The task was to find the biaxial strain in the (001) plane at which the volume per atom of Mn3GaN (Pm-3m) reached 11.037 Å³, within 0.020 Å³. This was determined with PET-OMat-S calculations in UPET. The available runs covered -0.8, 0, +0.8 and +1.6 %, and nothing in between or beyond.

The search started at 0 %, which gave 10.784 Å³. Because stretching a crystal usually gives it more volume, and because the value so far was too low, the search continued with +0.8 %. This run gave 10.903 Å³. A straight-line estimate through the last two results gave roughly +1.70 %. Rounded to the nearest available setting, +1.6 %, this yielded 11.024 Å³. The target of 11.037 Å³ was met at +1.6 %, with 11.024 Å³, after three runs.

The runs described above are listed below in the order in which they were carried out.

| strain (%) | volume per atom (Å³) |
|---|---|
| 0 | 10.784 |
| 0.8 | 10.903 |
| 1.6 | 11.024 |